Calculations with PBEsol in Quantum ESPRESSO 7.5 were used to locate the strain along [001] under uniaxial stress at which the uniaxial stress of AlSb (zinc blende) came to -0.708 GPa, within 0.200 GPa. Only the settings -3, -1.5, +1.5 and +3 % were available for the calculations.

A first calculation was performed at -3 % and yielded -1.528 GPa.

It is known that more stretching needs more tensile stress. As the current value was too low, -1.5 % was tried next and yielded -0.797 GPa.

This met the target of -0.708 GPa within the tolerance, completing the search after two runs.